Calculations with PBEsol in Quantum ESPRESSO are made for one candidate after another, to find which of 11 crystals of space group P4/mmm has an effective hole mass of 0.62 mₑ within 0.05 mₑ. Earlier calculations give the band gap of each candidate, listed below.

```
candidate   band gap (eV)
HfTiSn2O6           1.133
Li5AgSO2            2.472
NbGaPb2O6           1.141
BaNa4S2Cl2          2.243
SrHfAl2O6           2.210
Sr3HfTi2O9          1.805
LaYSc2O6            2.521
Na2SnPbI6           0.506
CaZrAl2O6           1.768
Cs2SnPbI6           0.583
Ti2SiPb3O9          1.167
```

The choice is guided by earlier results for crystals of space group P4/mmm: in these, a larger band gap mostly accompanies a larger effective hole mass.

1. The calculation for Sr3HfTi2O9, the first candidate, gives an effective hole mass of 1.41 mₑ.
2. The value lies above the target. The next candidate has a smaller band gap: Na2SnPbI6, at 0.506 eV, which gives 0.05 mₑ.
3. A straight line through the last two results puts the target at a band gap of about 1.050 eV. Of the candidates left, HfTiSn2O6 comes nearest (1.133 eV), and it gives 0.34 mₑ.
4. Drawing a straight line through the two latest results gives a band gap of about 1.738 eV. CaZrAl2O6, with 1.768 eV, is closest among those left and yields 0.77 mₑ.
5. The result exceeds the target, so the search turns to a smaller band gap. With Ti2SiPb3O9, whose band gap is 1.167 eV, the value is 0.41 mₑ.

Status: no match. Wanted band gap: between 1.167 eV and 1.768 eV, as inferred from the results so far and the search rule. Untried candidates in that range: none. Closest result: CaZrAl2O6, 0.77 mₑ.